This memo describes a search for the pressure at which MgSnTeS (P4/mmm) has a density of 4.964 g/cm³, within 0.009 g/cm³. Each run is a calculation with PBE in VASP. The available settings are limited to 0, 0.5, 1, 1.5 and 2 GPa, and no runs are possible between or beyond them.

Starting at 0 GPa, the calculation gives 4.819 g/cm³. The value so far is too low. Since pressure raises the density, the next run moves to 0.5 GPa, which gives 4.867 g/cm³. From the last two runs, a linear estimate places the target near 1.51 GPa. The run at 1.5 GPa, the nearest available setting, gives 4.959 g/cm³. This meets the tolerance, and no further runs are needed.

The following table gives each run in turn, in the same order as the calculations were done.

\begin{tabular}{lr}
\hline
pressure (GPa) & density (g/cm³) \\
\hline
0 & 4.819 \\
0.5 & 4.867 \\
1.5 & 4.959 \\
\hline
\end{tabular}